## Screening crystals that contain zinc for a specified volume per atom

To find a crystal with a volume per atom of 12.11 Å³, within 0.40 Å³, among 10 crystals that contain zinc, the candidates are calculated successively with LDA in CP2K 2026.2. For each candidate, the mean atomic mass is already available and is listed below.

```
candidate,mean atomic mass (u)
MgZnSeS (Cc),50
Sc2ZnCd (Heusler),67
MgZnO2 (R3m),30
Zn2HgO3 (P3m1),63
Zn2InHg (F-43m),112
Zn6CdO7 (R3m),44
ZnHg3SeS3 (Pm),105
Mg3Zn2HgO6 (Cm),42
ZnGa2SiAs4 (I-42m),67
MgZnCd2S4 (R3m),55
```

Previous results for crystals that contain zinc indicate that the volume per atom is mostly larger where the mean atomic mass is higher. This relation informs the selection.

The first calculation, for MgZnCd2S4, gives a volume per atom of 22.41 Å³.

This result is too high, so a crystal with a lower mean atomic mass is taken next: MgZnO2, with a mean atomic mass of 30 u. It gives 11.63 Å³.

To raise the result, the search moves to a higher mean atomic mass, selecting Mg3Zn2HgO6 (42 u). The value obtained is 12.44 Å³.

This crystal is therefore the one sought, and the search ends.